Locating the biaxial strain in the (001) plane at which YSc2In2N5 (Cm) attains a given density

The aim was to find the biaxial strain in the (001) plane for which YSc2In2N5 (Cm) has a density of 6.38 g/cm³, to a tolerance of 0.01 g/cm³. Calculations were carried out with MACE-MPA-0 in MACE 0.3.16. Runs are available at -3, -2, -1 and 0 % and at no other settings.

At 0 %, the initial run gave a value of 6.22 g/cm³. It is known that stretching a crystal usually lowers its density. With the current value too low, the search moved to -2 %, where the result was 6.38 g/cm³. With this value inside the tolerance, the search was concluded.